Searching among crystals of space group P6_3/mmc for a target elastic constant C33

Using MACE 0.3.16 with MACE-MPA-0, we calculate the elastic constant C33 of one candidate at a time until one of the 10 crystals of space group P6_3/mmc comes within 20.00 GPa of 405.81 GPa.

The following table gives the volume per atom for each candidate, as obtained in earlier calculations.

| candidate | volume per atom (Å³) |
|---|---|
| CrB2 | 7.838 |
| BaZrS3 | 26.550 |
| KBa3Ru2O9 | 17.773 |
| TiCrN2 | 9.086 |
| KPbAs | 35.839 |
| PdRuGe | 14.251 |
| Hf2AlC | 16.575 |
| RbAuTe2 | 33.472 |
| YAlFe3Si | 14.685 |
| CrBeN2 | 7.276 |

Earlier results for crystals of space group P6_3/mmc suggest a trend: a larger volume per atom usually comes with a lower elastic constant C33. The choice of candidates follows this trend. The first candidate is BaZrS3, and its elastic constant C33 comes out as 112.31 GPa. Too low. We therefore choose YAlFe3Si, with a smaller volume per atom of 14.685 Å³, and obtain 236.70 GPa. That is too low, so we turn to a crystal with a smaller volume per atom: CrBeN2, with 7.276 Å³. It gives 579.15 GPa. A straight line through the last two results puts the target at a volume per atom of about 11.026 Å³. Of the candidates left, TiCrN2 comes nearest, with 9.086 Å³, and it gives 401.16 GPa. So this crystal fits the target within the tolerance, and we stop here.